Using LAK in VASP, we calculate the effective electron mass of one candidate at a time, looking among 15 crystals that contain germanium for one that gives 0.082 mₑ within 0.020 mₑ. The geometry of each crystal comes from an earlier relaxation with PBEsol, a separate method.

The following table collects the band gap of each candidate from earlier calculations.

| candidate | structure | band gap (eV) |
|---|---|---|
| Cd2GePbO6 | R3 | 0.674 |
| SiGePb2O8 | P-4m2 | 1.182 |
| SiGe | R-3m | 0.955 |
| Cs2Ge2I3Br3 | Cm | 0.523 |
| Si9Ge | Cm | 1.130 |
| Al2GeSnO6 | R3 | 1.934 |
| Ti4GeSnO12 | C2 | 4.241 |
| MgGePN | P3m1 | 2.009 |
| Mg2GeSnO6 | R3 | 4.224 |
| In4Si2GeSnO14 | Cm | 3.063 |
| SiGe3 | P-4m2 | 0.927 |
| Si2GeSnO8 | P1 | 3.841 |
| Au2GeO2 | C2/c | 1.235 |
| Hf2Ge3O10 | C2/m | 2.404 |
| Zr3GeO8 | P-4m2 | 1.752 |

Among crystals that contain germanium, earlier results show that the effective electron mass is mostly larger when the band gap is larger. This guides our choice of candidate. First up is In4Si2GeSnO14, for which we obtain 0.316 mₑ. Too high. The next candidate should have a smaller band gap, so we take MgGePN, at 2.009 eV, and get 0.336 mₑ. Against our expectation, MgGePN gives a result further from the target. Clearly more than the band gap matters here, and we carry on. We are above the target, so we go to SiGe3, whose band gap of 0.927 eV is smaller. This gives 0.133 mₑ. A linear estimate from the last two results suggests a band gap of about 0.655 eV. Among the crystals still left, Cd2GePbO6 is nearest, at 0.674 eV. Its result is 0.169 mₑ. The result for Cd2GePbO6 moved away from the target, against the rule of thumb. So the band gap is not all that counts, and we go on with the search. To bring the value down toward the target, we try Cs2Ge2I3Br3, with a smaller band gap of 0.523 eV. The result is 0.087 mₑ. This lies within the tolerance, so the search ends with this crystal.